Which of the crystals that contain aluminium has the transverse speed of sound I need

Among 9 crystals that contain aluminium, I wanted one with a transverse speed of sound of 3.04 km/s, to within 0.10 km/s. The transverse speed of sound was calculated with PBEsol in the unnamed plane-wave code for one candidate at a time.

The candidates, with their known mean atomic mass:

```json
[
  {"candidate": "Al4PN3", "structure": "P-43m", "mean atomic mass (u)": 22.6},
  {"candidate": "AlGa3In2N6", "structure": "P31m", "mean atomic mass (u)": 45.8},
  {"candidate": "GaAlSb2", "structure": "I-42d", "mean atomic mass (u)": 85.1},
  {"candidate": "Al10GaInAs12", "structure": "Amm2", "mean atomic mass (u)": 56.4},
  {"candidate": "AlGa2Sb3", "structure": "I-4m2", "mean atomic mass (u)": 88.6},
  {"candidate": "Mg2AlAgTe4", "structure": "I-42m", "mean atomic mass (u)": 86.7},
  {"candidate": "Nb6AlIr", "structure": "Pm-3", "mean atomic mass (u)": 97.1},
  {"candidate": "Al5AsP4", "structure": "Imm2", "mean atomic mass (u)": 33.4},
  {"candidate": "Al3InN4", "structure": "I4/mmm", "mean atomic mass (u)": 31.5}
]
```

Among crystals that contain aluminium, a higher mean atomic mass has mostly gone with a lower transverse speed of sound in earlier results, so I let that guide which candidate to try.

I started with Al5AsP4, which gives 4.10 km/s. To bring the value down I chose Al10GaInAs12, with a higher mean atomic mass (56.4 u). It gives 3.09 km/s. That matches the target of 3.04 km/s within the tolerance, so this crystal is the one, found after two runs.